The volume per atom of MgCdC2O6 (R-3) should come to 10.15 Å³, within 0.01 Å³. The biaxial strain in the (0001) plane that achieves this is sought with PET-MAD-S 1.6 in UPET. Runs are possible only at -1.5, -1, -0.5 and 0 %.

The first run, at 0 %, gives 10.29 Å³. So far the result is too high, and stretching a crystal usually gives it more volume. That points to −0.5 %, which gives 10.25 Å³. From the last two runs, a linear estimate gives roughly −1.75 %. −1.5 % is the nearest setting on offer, and it yields 10.15 Å³. This lies within the tolerance. Done in three runs.